A crystal with a density of 4.8 g/cm³, to within 0.2 g/cm³, is to be found among 11 crystals that contain zinc. Each candidate is calculated in turn with PET-OMat-S in UPET.

For all candidates, the mean atomic mass is known beforehand. The values are listed below.

| candidate | mean atomic mass (u) |
|---|---|
| Mg14ZnGa (Amm2) | 30 |
| Mg2ZnCdSe4 (P3m1) | 68 |
| Zn3Cd4HgTe8 (C2) | 117 |
| Zn3CdSe2S2 (Pm) | 66 |
| MgZnCd2Se4 (Pm) | 79 |
| Zn2Cd2Hg2Se3S3 (Pc) | 91 |
| ZnNiAuPt (F-43m) | 129 |
| Lu6ZnInC2 (P4/mmm) | 125 |
| ZnCoNiO4 (Imma) | 35 |
| MgZnCdPbTe4 (Cm) | 115 |
| ZnGeN2 (R3m) | 42 |

The choice was guided by earlier results for crystals that contain zinc, in which the density is mostly higher where the mean atomic mass is higher.

Zn2Cd2Hg2Se3S3 is calculated first. A density of 5.8 g/cm³ is obtained.

A crystal with a lower mean atomic mass is required, as the last value is too high. MgZnCd2Se4, whose mean atomic mass is 79 u, yields 4.8 g/cm³.

The target of 4.8 g/cm³ is matched within the tolerance by this crystal, and the search was closed after two runs.